The question is which of 14 crystals that contain zinc has a Debye temperature of 177.95 K, within 10.00 K. We calculate the Debye temperature one candidate at a time, with MACE-MPA-0 in MACE.

Earlier calculations give the volume per atom of each candidate, as listed below.

\begin{tabular}{lr}
\hline
candidate & volume per atom (Å³) \\
\hline
Zn2Cd2HgS5 (R3m) & 23.9 \\
HfZn2GeO6 (R3) & 10.9 \\
ZnHg3S4 (P6\_3mc) & 25.1 \\
Zn3CdO4 (P-4m2) & 13.4 \\
ZnBi2O6 (Pmn2\_1) & 14.1 \\
YZn2Cu (Heusler) & 17.7 \\
Li6ZnCl8 (Fm-3m) & 18.5 \\
Hf2ZnPt (P4mm) & 18.1 \\
Mg4Zn3O7 (C2/m) & 9.9 \\
ScZnTl (P6\_3/mmc) & 20.7 \\
Zn5FeO6 (Cm) & 12.6 \\
Zn2SiGeAs4 (Pc) & 23.0 \\
Zn6Cd6TeSe2S9 (P31m) & 24.6 \\
Ba3Zn3AsPTeO14 (P3) & 15.4 \\
\hline
\end{tabular}

In earlier results for crystals that contain zinc, the volume per atom and the Debye temperature mostly move in opposite directions: a larger volume per atom tends to come with a lower Debye temperature. This informs which candidate we take.

1. We start with Ba3Zn3AsPTeO14, which gives 333.64 K.
2. Since the value is too high, we pick a candidate with a larger volume per atom. That is ScZnTl, at 20.7 Å³, which yields 272.46 K.
3. The result exceeds the target. Next comes Zn6Cd6TeSe2S9, with a larger volume per atom of 24.6 Å³, and it gives 238.17 K.
4. We are above the target, so we move to a larger volume per atom and take ZnHg3S4 (25.1 Å³). The result is 185.13 K.

With this crystal the target of 177.95 K is met, and the search ends after four runs.